At which biaxial strain in the (0001) plane does the minimum direct gap of MoSe2 (R3m) come to 1.671 eV, within 0.001 eV? Runs with LDA in GPAW 26.7.0 were made to find out. No runs were possible between or beyond the listed settings, which were -1.5, -0.75, 0, +0.75 and +1.5 %.

The first run, at +0.75 %, gave 1.517 eV. The value was too low. With only one run, the direction was unknown, so a second run followed at -0.75 %, giving 1.668 eV. The direction was right but the step too short. The next run, at -1.5 %, gave 1.671 eV. With this the target was reached within the tolerance. The search took three runs in total.